Screening crystals that contain indium for a target value of maximum zone-centre phonon frequency without LO shift

Which of 12 crystals that contain indium has a maximum zone-centre phonon frequency without LO shift of 177 cm⁻¹, within 40 cm⁻¹? Calculations with PET-OMAD-S in UPET answer this, one candidate at a time.

Previous calculations have already established the mean nearest-neighbour distance of the candidates, and these values are listed here.

| candidate | mean nearest-neighbour distance (Å) |
|---|---|
| GaIn3As3P (R3m) | 2.55 |
| Al3In2P5 (R3m) | 2.41 |
| In2AsP (Pmn2_1) | 2.57 |
| AlIn4Sb5 (R3m) | 2.77 |
| InAlN2 (P3m1) | 1.98 |
| CrIn6O12 (R-3) | 1.98 |
| LiInSe2 (I4/mcm) | 2.75 |
| Ga2In3BN6 (P3m1) | 1.91 |
| SrIn2H2 (P-3m1) | 2.08 |
| AlIn3 (P4/mmm) | 3.09 |
| In2TeC (R-3m) | 2.59 |
| La3InN (Pm-3m) | 2.76 |

Earlier results for crystals that contain indium show that those with a larger mean nearest-neighbour distance mostly have a lower maximum zone-centre phonon frequency without LO shift. This guides the choice among the candidates.

For the first candidate, In2AsP, the maximum zone-centre phonon frequency without LO shift is found to be 317 cm⁻¹. Being too high, this points towards a larger mean nearest-neighbour distance. The candidate LiInSe2, with a mean nearest-neighbour distance of 2.75 Å, gives 241 cm⁻¹. A straight line through the last two results puts the target at a mean nearest-neighbour distance of about 2.90 Å. Of the candidates left, AlIn4Sb5 comes nearest, with 2.77 Å, and it gives 306 cm⁻¹. That AlIn4Sb5 moves the result away from the target runs against the rule of thumb and indicates that more than the mean nearest-neighbour distance is involved. The search continues from here. Since the result exceeds the target, we turn to a larger mean nearest-neighbour distance and take AlIn3, with 3.09 Å, which gives 196 cm⁻¹. This meets the target 177 cm⁻¹ within the tolerance, and the search among the crystals concludes after four runs.